### A wanted defect formation energy among tellurium vacancies

The search covers 13 tellurium vacancies and looks for a defect formation energy of 1.6 eV ± 0.1 eV. Each candidate gets its own rVV10 calculation in the unnamed plane-wave code. Earlier calculations give the maximum shift of a host atom of each candidate:

```
candidate   crystal structure                                                defect  max. shift of a host atom (Å)
Ge4SnTe4S                 R3m            Te vacancy (site 2 of 4), cell of 29 atoms                          0.510
Mo2Te2SeS                  Cm            Te vacancy (site 4 of 4), cell of 23 atoms                          0.079
Ge2As2Te5               P-3m1           Te vacancy (next to 3 As), cell of 35 atoms                          0.301
VMoTe3S                  P3m1            Te vacancy (site 1 of 3), cell of 23 atoms                          1.210
Ge4TeSe2S                  Pm                          Te vacancy, cell of 31 atoms                          0.609
WMo3Te7S                   Cm            Te vacancy (site 3 of 7), cell of 23 atoms                          0.149
Sc2Ge2Te5               P-3m1  Te vacancy (next to 3 Ge and 3 Sc), cell of 35 atoms                          0.607
SnPbTeSe2                 R3m                          Te vacancy, cell of 34 atoms                          0.260
ThTe2I2                  C2/m            Te vacancy (site 2 of 2), cell of 29 atoms                          1.347
WTeSe                      Cm            Te vacancy (site 2 of 4), cell of 23 atoms                          0.150
Ge4SnTe4Se                R3m            Te vacancy (site 2 of 4), cell of 29 atoms                          0.311
CuTe                     Pmmn                          Te vacancy, cell of 31 atoms                          0.680
W2Mo2Te7Se                 Pm            Te vacancy (site 5 of 7), cell of 23 atoms                          0.120
```

Earlier results on tellurium vacancies guide the selection. Where the maximum shift of a host atom is larger, the defect formation energy is mostly lower.

We start with the Te vacancy in ThTe2I2. Its defect formation energy comes out as 0.6 eV. Since the value is too low, we choose the Te vacancy in CuTe, whose maximum shift of a host atom is smaller at 0.680 Å. Its result is 1.1 eV. The result stays under the target. The next candidate, the Te vacancy in Ge4SnTe4S, has a smaller maximum shift of a host atom (0.510 Å) and gives 2.4 eV. By a straight line through the last two results, the target lies near a maximum shift of a host atom of 0.615 Å. Closest among those left is the Te vacancy in Ge4TeSe2S with 0.609 Å, and it gives 1.6 eV. This crystal meets the target of 1.6 eV. The search ends after four runs.